**A wanted lattice parameter b for AlInSbP (Pmm2) by adjusting the pressure**

At which pressure does the lattice parameter b of AlInSbP (Pmm2) reach 5.2729 Å, within 0.0030 Å? Runs with PBEsol in SIESTA 5.4.2 answer this. Runs are restricted to 0, 0.5, 1, 1.5 and 2 GPa, and the search is confined to these settings.

Starting at 0 GPa, the result is 5.2988 Å. It is known that pressure usually shortens the lattice parameters. Because the current value is too high, the next run used 0.5 GPa and obtained 5.2845 Å. By a straight line through the last two runs, the target lies at about 0.91 GPa. Taking the nearest setting, 1 GPa, the result is 5.2721 Å. Since the result is within the tolerance, the search ends.